Which of 9 crystals that contain silicon had an effective hole mass of 1.44 mₑ, within 0.07 mₑ? To find out, we calculated the effective hole mass of one candidate at a time, using r2SCAN in VASP 6.6.1. All structures had been relaxed with PBEsol before we ran the calculations described here. We began by looking up the band gap of each candidate, which earlier calculations had already provided. These values are collected here.

```
candidate      structure  band gap (eV)
ZrHf2Si4SnO16      P-4m2          4.046
SiGeO4            Pmn2_1          3.669
ZnSiO3              Ibam          3.960
ZrSi2GeO8          I-4m2          2.170
Si3SnC4               Cm          2.329
SiO2            P4_12_12          6.214
MgSiAs2           Pna2_1          1.762
Si22GeSn              P1          0.673
SiGe9               Imm2          0.554
```

Our choice was guided by earlier results for crystals that contain silicon. In those, a larger band gap had mostly come with a larger effective hole mass.

The search started with SiO2. The calculation gave 1.80 mₑ.

We were above the target. Following the rule of thumb, we tried ZnSiO3, whose band gap of 3.960 eV is smaller. The result was 1.58 mₑ.

From a linear estimate through the last two points, the target lay near a band gap of 2.526 eV. The nearest candidate left was Si3SnC4, with 2.329 eV. Its result was 0.66 mₑ.

A straight line through the last two results put the target at a band gap of about 3.712 eV. Of the candidates left, SiGeO4 came nearest (3.669 eV), and it gave 1.28 mₑ.

The results and the rule behind the search told us that the wanted crystal should have a band gap between 3.669 eV and 3.960 eV. Since no candidate we had not yet tried lay in that range, we stopped there. Of the crystals we computed, ZnSiO3 came closest, with a value of 1.58 mₑ.